Determination of the biaxial strain in the (0001) plane at which SrSn2As2 (R-3m) reaches a target density

Objective: find the biaxial strain in the (0001) plane at which the density of SrSn2As2 (R-3m) reaches 5.458 g/cm³ within 0.009 g/cm³. Each run is a MACE-MPA-0 calculation in MACE 0.3.16. Runs are available only at the following settings: -1.6, -0.8, 0, +0.8 and +1.6 %.

At −1.6 %, the calculated value is 5.639 g/cm³. Because stretching a crystal usually lowers its density, and the value obtained so far is too high, the search moves to −0.8 %. This run gives 5.593 g/cm³. From a linear estimate the target lies at about +1.55 %. At +1.6 %, the nearest available setting, the value is 5.453 g/cm³. The search is terminated: the tolerance is satisfied after three runs.